Target volume per atom for TaNbC (P3m1): search over biaxial strain in the (10-10) plane

For TaNbC (P3m1), the biaxial strain in the (10-10) plane giving a volume per atom of 13.94 Å³ within 0.04 Å³ is located by calculations with PBEsol in VASP 6.6.1. Calculations are available only at the following settings: 0, +1.5, +3 and +4.5 %.

Starting at 0 %, the calculation returns 13.72 Å³.

It is known that stretching a crystal usually gives it more volume. As the value was too low, the search moved to +1.5 %, and the result was 13.97 Å³. This is within the tolerance, and the search was stopped after two runs.